The question was which of 11 crystals that contain magnesium had a band gap of 2.981 eV, within 0.100 eV. We calculated the band gap one candidate at a time, with HSE06 in VASP 6.6.1. A prior relaxation with PBEsol supplied the crystal structures.

Each candidate came with a known mean atomic mass, shown below.

| candidate | structure | mean atomic mass (u) |
|---|---|---|
| Mg2Cd2TeS3 | Pm | 62 |
| Mg4TeSe3 | P-43m | 58 |
| MgZn3Se2S2 | Cmm2 | 55 |
| Mg2SeS | P-4m2 | 40 |
| KMgSb | P4/nmm | 62 |
| MgNb2O6 | C2/m | 34 |
| Mg2ZnCdO4 | P3m1 | 36 |
| LaMgScO4 | I4mm | 39 |
| MgCd2Se2S | Cmc2_1 | 73 |
| MgCdF4 | Cmmm | 35 |
| MgS | P6_3mc | 28 |

The choice followed earlier results for crystals that contain magnesium. In these, the band gap was mostly smaller where the mean atomic mass was higher.

LaMgScO4 was calculated first. The band gap was 4.218 eV.

That was too high. So a crystal with a higher mean atomic mass came next: MgZn3Se2S2, with 55 u. It gave 2.984 eV.

The crystal matched the target. We stopped here.